# Searching crystals that contain selenium for a given minimum direct gap

This entry searches 12 crystals that contain selenium for a minimum direct gap of 0.24 eV within 0.06 eV, calculating one candidate at a time by PBE in ABINIT. Before these calculations I relaxed the crystal structures with a different method, PBEsol. For every candidate I already have the mean atomic mass, as the following table shows.

| candidate | structure | mean atomic mass (u) |
|---|---|---|
| Na2Ag2TeSe | P4mm | 78 |
| Cd5HgSe6 | P3m1 | 103 |
| Cd2SeS | R3m | 84 |
| Mg5SeS4 | I-4m2 | 33 |
| Zn6TeSe3S2 | C2 | 68 |
| Pb5TeSe4 | C2/m | 148 |
| MgZnSeS | R3m | 50 |
| Zr3TiSe8 | P-43m | 79 |
| PbSe | rock salt | 143 |
| ZrSe2 | P4_2/nmc | 83 |
| K2VAgSe4 | Fddd | 69 |
| Zn2SeS | P-4m2 | 60 |

I choose candidates with the help of earlier results for crystals that contain selenium: in these, the mean atomic mass and the minimum direct gap mostly move in opposite directions, so a higher mean atomic mass points to a smaller minimum direct gap. I start with Mg5SeS4 and obtain 3.08 eV. Too high. I therefore pick PbSe, whose mean atomic mass is higher at 143 u, and obtain 0.25 eV. This crystal fits 0.24 eV, and it ends the search after two runs.